# A screen of films with (110) faces by ionisation energy

The search covers 9 films with (110) faces, looking for an ionisation energy of 9.750 eV with a tolerance of 0.200 eV. Each candidate is calculated separately with HSE06@PBE in GPAW 26.7.0. The calculations rest on structures relaxed earlier with PBE.

For each candidate, the band gap is known from earlier calculations and appears in the following table.

| candidate | crystal structure | film | band gap (eV) |
|---|---|---|---|
| SiO2(110) | C222_1 | 4.4 Å | 7.23 |
| SnS2(110) | I-42d | 10.9 Å | 2.55 |
| AlAs(110) | zinc blende | 12.2 Å | 1.71 |
| LiAgF2(110) | I-42d | 9.2 Å | 3.58 |
| Pb2SeS(110) | P4/mmm | 9.2 Å | 1.25 |
| SiGeO4(110) | I4_1md | 6.5 Å | 4.62 |
| NbNO(110) | I4_1md | 5.6 Å | 3.33 |
| InSb(110) | – | 9 Å, Sb at the surface | 1.16 |
| GeO2(110) | rutile | 12.7 Å | 2.95 |

Among films with (110) faces, a larger band gap mostly goes with a higher ionisation energy, according to earlier results. The search uses this trend to pick the next candidate.

First, LiAgF2(110) is calculated, giving an ionisation energy of 7.775 eV. The value is too low, which points to a larger band gap. The next candidate, SiGeO4(110) at 4.62 eV, gives 9.841 eV. With this result the crystal sought is found, and no further candidates are examined.